We search for the biaxial strain in the (110) plane that gives GaP (zinc blende) a minimum direct gap of 1.82 eV within 0.01 eV. The minimum direct gap is calculated with PBEsol in Quantum ESPRESSO. Only the settings -0.5, 0, +0.5 and +1 % are available for calculation.

A first calculation at 0 % gives 1.79 eV. The value lies too low. To find which way to go, the next run is at +0.5 %, and it gives 1.69 eV. The last step went the wrong way. The next run is at −0.5 %, on the other side, and gives 1.82 eV. The target is met within the tolerance. The search ends with this run.